# Which of the crystals of space group Pm that contain selenium has the wanted density?

The question is which of 9 crystals of space group Pm that contain selenium has a density of 5.407 g/cm³, within 0.060 g/cm³. It is answered by calculating the density of the candidates one by one, with PET-OMAD-S in UPET 0.3.1. Before the search is started, the mean atomic mass is known for every candidate, as shown below.

```
candidate    mean atomic mass (u)
Sc4Te3Se3                      80
Zn2Hg2Te3Se                   124
Li2YSbTe3Se                    86
Zn2Pb2TeSe3                   114
Cd2Pb6Se5S3                   122
Cd4SeS3                        78
ZnCd3Se4                       90
Cd10Te8SeS                    113
MgZnCd8Se10                    89
```

In earlier results for crystals of space group Pm that contain selenium, crystals with a higher mean atomic mass mostly showed a higher density. Candidates are therefore picked with this trend in mind.

1. The first candidate is Cd10Te8SeS, for which a density of 5.748 g/cm³ is obtained.
2. This result is too high, so a crystal with a lower mean atomic mass is chosen next: ZnCd3Se4, whose mean atomic mass is 90 u. It gives 5.604 g/cm³.
3. A lower mean atomic mass should bring the value down, so Li2YSbTe3Se is chosen, with 86 u. Its result is 5.408 g/cm³.

The crystal that was sought has thus been found.